**Adjustment of biaxial strain in the (0001) plane to reach a set band gap for HfSe2 (CdI2 type)**

This search determined the biaxial strain in the (0001) plane at which the band gap of HfSe2 (CdI2 type) equalled 0.35 eV within 0.01 eV, using PW91 in FLEUR. The geometries used here came from an earlier relaxation with PBE+D3(BJ). Calculations could be carried out only at 0, +1, +2 and +3 %.

At 0 %, the starting point, the result was 0.23 eV. The first run, at an extreme setting, had fallen short of the target. With only one direction open, +1 % came next. Its result was 0.27 eV. The straight line through the two most recent results crossed the target near +3.0 %. At +3 %, the nearest available setting, the result was 0.35 eV. The target of 0.35 eV was thereby met within the tolerance, and the search ended after three runs.